**Ba2Mn2Sb2O (P6_3/mmc): setting the volume per atom by changing the biaxial strain in the (0001) plane**

This search looks for the biaxial strain in the (0001) plane at which the volume per atom of Ba2Mn2Sb2O (P6_3/mmc) comes to 26.85 Å³, within 0.05 Å³. Each run uses PBEsol in VASP. Only the values -1, 0, +1 and +2 % can be sampled in the calculations.

A first run at +1 % yields 26.53 Å³. The value so far is too low. We know that stretching a crystal usually gives it more volume. The next run therefore used +2 %. It gave 26.84 Å³. This result lies close enough to the target of 26.85 Å³. The search stops after two runs.